**Matching the work function of ZrSi2 (Cmcm) to a target through the thickness of a film with (001) faces**

At which thickness of a film with (001) faces does the work function of ZrSi2 (Cmcm) reach 4.18 eV, within 0.01 eV? Calculations with PBE in GPAW answer this. The calculations are limited to 3.7, 5.5, 7.4 and 9.2 Å.

The run at 9.2 Å comes first and gives 4.30 eV. With the first run at an extreme setting and its value too high, the search can only continue to one side. 7.4 Å gives 4.29 eV.

Continuing in the same direction to 5.5 Å gives 4.28 eV, since the last step was not enough. The last step went the right way but not far enough, so the next run is at 3.7 Å. It gives 4.18 eV. That is within tolerance, so no further run is needed. The search took four runs.